At what biaxial strain in the (100) plane does the maximum zone-centre phonon frequency without LO shift of SiGe (Amm2) reach 453.00 cm⁻¹, to within 2.00 cm⁻¹? Calculations with PET-MAD-S 1.6 in UPET 0.3.1 answer the question. The choice is limited, as the calculations can be carried out only at -1.2, 0, +1.2 and +2.4 %.

A first calculation at 0 % comes out at 467.05 cm⁻¹. That is too high, and a single run does not show which way to go, so a second is made at +1.2 %. It gives 452.27 cm⁻¹. The result is within the tolerance, so the search finishes after two runs.